At what strain along [100] under uniaxial stress does the volume per atom of GaIn2Sb2As (Pmn2_1) reach 31.07 Å³, to within 0.03 Å³? This is answered with a series of r2SCAN calculations in VASP 6.6.1. The permitted settings are fixed at -1.2, 0, +1.2 and +2.4 %, and no other values can be requested.

At 0 %, the initial run yields 30.77 Å³. Because stretching a crystal usually gives it more volume and the current value is too low, the workflow selects +1.2 % as the next setting. It returns 30.94 Å³.

A linear estimate from the last two results puts the target at roughly +2.1 %, so the next run is at +2.4 %. It gives 31.08 Å³. The result is close enough to 31.07 Å³, and the search stops here after three runs.